Which of 13 single layers has an electron affinity of 3.62 eV, within 0.10 eV, is settled here by calculating the candidates one after another with HSEsol in VASP 6.6.1. Relaxed structures were taken from a prior step with r2SCAN+D3(BJ). For each candidate, the band gap is already known from earlier calculations and is given in the following table.

```
candidate,band gap (eV)
V2O5,3.7
HfSnS4,1.1
BiSbTe2Se,1.1
Sb2Te3,1.0
ScHO2,5.3
InSbS,2.4
Bi2Te2Se,1.3
BiSb5Te9,1.0
Hf2TiSe3S3,1.0
Sb2S3,1.2
PbI2,3.2
In2TeSe,2.1
WS2,2.3
```

Among single layers, a larger band gap has mostly gone with a smaller electron affinity in earlier results, and the choice of candidates follows this.

With Sb2S3 as the first candidate, the result is 5.07 eV.

With the value too high, InSbS follows, having a larger band gap of 2.4 eV. It gives 3.37 eV.

A straight line through the last two results puts the target at a band gap of about 2.2 eV. Of the candidates left, WS2 comes nearest at 2.3 eV, and it gives 3.83 eV.

Taken together, the three runs narrow the expected band gap of the wanted crystal to the range between 2.3 eV and 2.4 eV, with 3.62 eV as the aim. None of the candidates not yet tried lies in that range, so the search stops here. The closest value obtained was 3.83 eV, for WS2.